## A screen of crystals of space group P-3m1 by mean nearest-neighbour distance

Which of 10 crystals of space group P-3m1 had a mean nearest-neighbour distance of 2.8417 Å, within 0.0300 Å? The mean nearest-neighbour distance was calculated for one candidate at a time with PBE in VASP.

The table gives the mean atomic mass of each candidate, known in advance.

```json
[
  {"candidate": "Cu2Ru3", "mean atomic mass (u)": 86},
  {"candidate": "ZrW2C3", "mean atomic mass (u)": 82},
  {"candidate": "Cs2MnPtI6", "mean atomic mass (u)": 128},
  {"candidate": "NaCu4O4", "mean atomic mass (u)": 38},
  {"candidate": "SnP", "mean atomic mass (u)": 75},
  {"candidate": "ScMnAu2O4", "mean atomic mass (u)": 70},
  {"candidate": "La2YAl3O9", "mean atomic mass (u)": 39},
  {"candidate": "BaSrMg4As4", "mean atomic mass (u)": 62},
  {"candidate": "Hf2P2S", "mean atomic mass (u)": 90},
  {"candidate": "Ag3Bi2PSe6", "mean atomic mass (u)": 104}
]
```

Earlier results for crystals of space group P-3m1 showed that those with a higher mean atomic mass mostly had a larger mean nearest-neighbour distance, and this guided the choice.

The calculation for Hf2P2S, the first candidate, gave 2.5978 Å. With the result too low, the next pick was Ag3Bi2PSe6, whose mean atomic mass was higher at 104 u. It gave 2.8416 Å. With that result, the search had found its crystal after two runs.